This search looks for a crystal among 8 crystals that contain boron whose band gap comes to 2.41 eV, to within 0.10 eV. Each is calculated in turn with PBEsol in Quantum ESPRESSO.

Mean atomic mass is already known for all candidates:

| candidate | mean atomic mass (u) |
|---|---|
| YSc3In2B3N9 (P31m) | 33.99 |
| AlB4Sb4N (R3m) | 57.13 |
| Nb3B2C (Amm2) | 52.06 |
| InB4Sb4P (I-4) | 67.61 |
| ScBN2 (R3m) | 20.95 |
| La4B2O5 (C2/m) | 59.75 |
| AlBN2 (Pmc2_1) | 16.45 |
| Ga3B2SbAs3N3 (P31m) | 51.61 |

Guide for the selection: in earlier results for crystals that contain boron, mean atomic masses and band gaps mostly move in opposite directions.

Starting point La4B2O5, result 0.00 eV. The result is below target, so YSc3In2B3N9, with a lower mean atomic mass of 33.99 u, is next. It gives 1.89 eV. From a linear estimate, the target lies at a mean atomic mass of about 26.90 u. ScBN2 has 20.95 u and yields 2.46 eV. That matches the target of 2.41 eV, so this crystal is the answer. Search closed after three runs.